### Screening crystals of space group P3m1 that contain selenium for a target mean nearest-neighbour distance

Among 11 crystals of space group P3m1 that contain selenium, the one with a mean nearest-neighbour distance of 2.306 Å, within 0.010 Å, was sought by calculating one candidate after another with optB88-vdW in SIESTA.

The following table gives the known mean atomic mass of each candidate.

```
candidate,mean atomic mass (u)
Ga4Se3S,68.48
Sn3Te2Se4,103.02
Al4Se3S,47.11
ZrSeS,67.42
ZnBeSe2,58.08
Ga2In2Se3S,79.76
ZnHgSe2,105.98
Ta2SeO3,81.48
In4Se3S,91.03
TaCrSe2S2,75.83
HgCdSe2,117.74
```

For crystals of space group P3m1 that contain selenium, previous results indicate that the mean nearest-neighbour distance is mostly larger when the mean atomic mass is higher, and the search made use of this. Starting with HgCdSe2, the calculation yields 2.669 Å. Being too high, the result leads to TaCrSe2S2, a candidate with a lower mean atomic mass of 75.83 u. Its calculation gives 2.459 Å. To bring the value down, the search moves to a lower mean atomic mass and takes ZnBeSe2 (58.08 u), which gives 2.312 Å. This is the crystal the search was looking for, so no further candidates were examined.